Strain along [0001] under uniaxial stress needed to reach a target band gap in TiSiC2 (P3m1)

We look for the strain along [0001] under uniaxial stress at which the band gap of TiSiC2 (P3m1) equals 1.511 eV, allowing a tolerance of 0.003 eV. The answer comes from calculations with r2SCAN in the unnamed plane-wave code. The crystal structures were relaxed beforehand with PBE, a different method from the one used for the values here. Keep in mind that runs exist only for -3, -2, -1 and 0 %, so the answer must be one of these settings.

We begin at 0 %, where the calculation gives 1.367 eV.

Run one used an extreme setting and fell short of the target. With only one direction left to try, −2 % came next and gave 1.504 eV.

The value came closer to the target but did not reach it, so the next run is at −3 %, further along. The result is 1.511 eV.

With 1.511 eV at −3 %, the target is met, and we stop after three runs.